# Finding a crystal with a set minimum direct gap among crystals that contain lead

Candidates: 12 crystals that contain lead. Target minimum direct gap: 1.6 eV, within 0.1 eV. Method: PW91 in FLEUR, one candidate at a time. The structures were relaxed beforehand with PBE.

Below, each candidate appears with its known mean atomic mass.

```
candidate,structure,mean atomic mass (u)
Ca2ZrPbO6,P4/mmm,47.46
Cs2PbCl6,Fm-3m,76.19
ZnPb2S3,P3m1,95.99
Pb2TeSe,R-3m,155.24
CsPbF3,cubic perovskite,79.42
NaPb2IO6,Fm-3m,66.03
CdPbF4,P4/mmm,65.93
Pb4BiSb3O14,R-3m,73.96
BaSn2PbO6,P4/mmm,67.79
CaZrTiPbO6,F-43m,48.24
Sr2ZrPbO6,P4/mmm,56.97
Pb2TeS,P-4m2,143.51
```

The choice is guided by earlier results for crystals that contain lead. There, a higher mean atomic mass usually means a smaller minimum direct gap. Candidate one is NaPb2IO6. Result: 2.6 eV. The value lies above the target. A candidate with a higher mean atomic mass is needed. ZnPb2S3, at 95.99 u, gives 1.6 eV. This is the crystal sought. The search ends after two runs.